Finding the biaxial strain in the (0001) plane at which MgSiO3 (R-3) reaches a given strain normal to the plane

We want to find the biaxial strain in the (0001) plane that brings the strain normal to the plane of MgSiO3 (R-3) to -1.2 %, with a tolerance of 0.1 %, using r2SCAN calculations in VASP. The setting cannot be varied freely here, because results can be obtained at -3, -1.5, +1.5 and +3 % and at no other values.

Starting at -3 %, we find 1.4 %. At this stage the value is too high. It is known that a crystal that is stretched in a plane usually gets thinner across it, and so the setting -1.5 % should bring the value closer to the target. The run gives 0.7 %.

If the last two results are joined by a straight line, the target falls at about +2.6 %. We calculate at +3 %, the available setting nearest to it, and get -1.2 %. This falls within the tolerance, and with it the search ends after three runs in all.